Target lattice parameter a for PtS (P4_2/mmc) through adjustment of the pressure

The target is a lattice parameter a of 3.360 Å for PtS (P4_2/mmc), with a tolerance of 0.006 Å. We vary the pressure and calculate each setting with PBEsol in VASP. For this question the available settings are 0, 2.5, 5, 7.5 and 10 GPa. Intermediate values cannot be run.

We start at 0 GPa and obtain 3.474 Å. The result so far is too high, and pressure usually shortens the lattice parameters. On that basis the search continues with 2.5 GPa, which returns 3.443 Å.

Drawing a straight line through the last two results, we expect the target at about 9.2 GPa. The nearest setting we can use is 10 GPa, and it gives 3.360 Å. The result lies within the tolerance, which completes the search after three runs.